Choosing from sheets that contain tin on the basis of electron affinity

Which of 8 sheets that contain tin has an electron affinity of 4.179 eV, within 0.070 eV? The electron affinity is calculated for one candidate at a time with HSE06@PBE in GPAW 26.7.0. Before these calculations, the structures were relaxed with PBE.

Earlier calculations give the band gap of every candidate, as set out in the following table.

```
candidate,band gap (eV)
SnPbBr4,2.988
SiGeSn2Se4S4,0.992
SnCl2,3.242
ZrHfSnS6,1.641
SnBrN,2.201
SnO,3.921
SnPbI4,2.761
SnPbCl4,3.347
```

The choice is guided by earlier results for sheets that contain tin, in which a larger band gap is mostly accompanied by a smaller electron affinity. SiGeSn2Se4S4 is taken first. Its electron affinity is 5.547 eV. The result exceeds the target. The next candidate is therefore SnBrN, whose band gap is larger at 2.201 eV, and it yields 4.847 eV. Linear estimation from the last two results points to a band gap near 3.355 eV. SnPbCl4, whose band gap is 3.347 eV, is the closest left, and it gives 4.095 eV. The straight line through the two most recent results meets the target at a band gap of about 3.219 eV. Nearest of the rest is SnCl2, at 3.242 eV, with a result of 4.148 eV. This crystal meets the target within the tolerance and is the one sought, found after four runs.